The task: among 11 crystals that contain tellurium, find one with a mean nearest-neighbour distance of 2.651 Å, within 0.010 Å. Each candidate takes an r2SCAN calculation in GPAW 26.7.0, run one after another. For guidance we use the mean atomic mass, which is known for all candidates:

| candidate | structure | mean atomic mass (u) |
|---|---|---|
| Cd3HgTe2S2 | P3m1 | 107.1 |
| LiInTe2 | I4/mcm | 94.2 |
| ZnCd2Te3 | Pm | 112.2 |
| BiP3Te4Se2 | Imm2 | 97.0 |
| Cu2HgSnTe4 | Ama2 | 119.6 |
| Ge3TeSeS | P3m1 | 76.1 |
| Sr2MgTeO6 | Fm-3m | 42.3 |
| Mg4TeS3 | Amm2 | 40.1 |
| HgTe | P6_3/mmc | 164.1 |
| SrGeTeS6 | P312 | 53.4 |
| Sc3AgAs2Te2 | P-4m2 | 81.0 |

Earlier results for crystals that contain tellurium show that those with a higher mean atomic mass mostly have a larger mean nearest-neighbour distance. We use this to guide the choice.

First comes HgTe: 2.781 Å. This lies above the target. A crystal with a lower mean atomic mass comes next, namely Cu2HgSnTe4 (119.6 u), and the result is 2.644 Å. That is close enough to the target of 2.651 Å, so this crystal is the answer.